We want the biaxial strain in the (11-20) plane at which the mean nearest-neighbour distance of TaNb4N5 (P-6m2) comes to 2.235 Å, give or take 0.003 Å, and we are finding it with PBEsol in VASP 6.6.1. For now, the set of settings we can run is limited to -2.4, -1.2, 0, +1.2 and +2.4 %.

Starting from 0 %, we get 2.214 Å. Our current value is too low, and stretching a crystal usually moves its atoms apart. That tells us which side to search, so the next setting was +1.2 %, giving 2.223 Å. The linear estimate from the two most recent runs is about +2.8 %, so we went to the nearest available setting, +2.4 %. That gives 2.233 Å. That result falls inside the tolerance, which completes the search.